Adjustment of strain along [001] under uniaxial stress toward a set uniaxial stress for Fe3Co4Pt (Cmmm)

The target was a uniaxial stress of 1.56 GPa for Fe3Co4Pt (Cmmm), within 0.30 GPa, reached by varying the strain along [001] under uniaxial stress. The calculations used MACE-MPA-0 in MACE. Runs were possible only at -2.4, -1.2, +1.2 and +2.4 %.

A first calculation at +2.4 % returned 3.18 GPa.

The value so far was too high. Since more stretching needs more tensile stress, the next run used +1.2 %, which gave 1.44 GPa.

Target met at +1.2 %, with 1.44 GPa, after two runs.

The runs, interpolated, gave about +1.28 % as the setting for exactly 1.56 GPa.